# Finding a target volume per atom among crystals of space group Cm

We search 13 crystals of space group Cm for a volume per atom of 23.3 Å³, within 0.6 Å³. Each candidate is calculated in turn with LDA in GPAW. The mean atomic mass of each candidate is already known. The table lists it.

| candidate | mean atomic mass (u) |
|---|---|
| Be6TeSe5 | 48.04 |
| Ba2Mg4Bi3As | 107.37 |
| Ga2SeS | 62.62 |
| Si7Ge8C | 49.35 |
| AlGa2InSb3As | 90.18 |
| GaAlN2 | 31.18 |
| Ge9Sn | 77.24 |
| Ga4TeSe2S | 74.56 |
| Be2TeSe | 56.15 |
| Zn3CdO4 | 46.57 |
| Hg4Se3S | 133.92 |
| Al2In3BAs6 | 71.56 |
| AlGa2In2BAs6 | 71.37 |

In earlier results for crystals of space group Cm, the mean atomic mass and the volume per atom mostly rise together. A higher mean atomic mass thus points to a larger volume per atom. This guides the choice. First comes Ga4TeSe2S. Its result is 24.1 Å³. Too high. The next candidate should have a lower mean atomic mass. Al2In3BAs6, at 71.56 u, gives 22.9 Å³. The crystal matches the target within the tolerance. The search ends.